Calculations with PBE+U in VASP are used to search 8 crystals of space group P6_3mc that contain gallium for a lattice parameter a of 10.11 Å, within 0.03 Å. One candidate is calculated at a time. For all candidates, the mean atomic mass is available in advance, as given in the following table.

| candidate | mean atomic mass (u) |
|---|---|
| Eu8Ga3Co | 123.6 |
| Li4Eu4GaSn3 | 88.5 |
| Na3Gd3GaAs4 | 82.7 |
| Gd8Ga3Co | 127.2 |
| Eu3Dy5Ga3Co | 128.0 |
| Gd3Ga4Cu8 | 83.9 |
| LiEuGa | 76.2 |
| Na3Eu3GaAs4 | 81.3 |

Among crystals of space group P6_3mc that contain gallium, a higher mean atomic mass has in earlier results mostly gone with a larger lattice parameter a. The choice of candidates is guided accordingly.

Starting with LiEuGa, the calculation yields a lattice parameter a of 9.65 Å.

Since the result falls short of the target, the next candidate should have a higher mean atomic mass. This is Li4Eu4GaSn3 (88.5 u), which gives 9.82 Å.

To raise the result, the next crystal has a higher mean atomic mass: Eu8Ga3Co, at 123.6 u. Its calculation gives 10.88 Å.

After three runs, no untried candidate lies within the expected range of mean atomic mass, which runs from 88.5 u to 123.6 u. The nearest value recorded was 9.82 Å, for Li4Eu4GaSn3. The search therefore ends here without a result.